**Finding the pressure that gives Ba2NbBiO6 (P4/mmm) a chosen density**

The question here is at which pressure the density of Ba2NbBiO6 (P4/mmm) reaches 7.570 g/cm³, within 0.030 g/cm³. We answer it with PBEsol calculations in the unnamed code. The available settings are limited to 0, 2.5, 5, 7.5 and 10 GPa.

Starting at 5 GPa, the result is 7.443 g/cm³.

Our current value is too low, and pressure raises the density. The search therefore moves to 7.5 GPa, which gives 7.568 g/cm³. This lies within the tolerance around the target of 7.570 g/cm³, and the search stops after two runs.